# Finding the biaxial strain in the (111) plane for a set density in C (diamond)

The task is to find the biaxial strain in the (111) plane that brings the density of C (diamond) to 3.618 g/cm³, within 0.007 g/cm³. Each run uses r2SCAN+D3(BJ) in VASP. Only the settings -1, -0.5, 0, +0.5 and +1 % are available for this search.

The search begins at 0 %, which yields 3.550 g/cm³. The current value is too low. It is known that stretching a crystal usually lowers its density. This points the search to −0.5 %, and the run there gives 3.584 g/cm³. A straight line through the two latest results meets the target near −1.00 %. The closest available setting is −1 %, which gives 3.618 g/cm³. With this result inside the tolerance, the search concludes after three runs.